At which biaxial strain in the (010) plane does the strain normal to the plane of In4As3N (Pmm2) come to 1.542 %, within 0.100 %? We answer this with LDA calculations in VASP 6.6.1. Only the following settings can be computed: -2, -1, +1 and +2 %.

At +2 %, the first run yields −1.321 %. The value so far is too low. We know that a crystal that is stretched in a plane usually gets thinner across it. The next setting is therefore −1 %. It gives 0.756 %. From the last two runs, a straight line gives about −2.1 %. We take −2 %, the nearest setting. It returns 1.584 %. The result is close enough to 1.542 %. No further run is needed.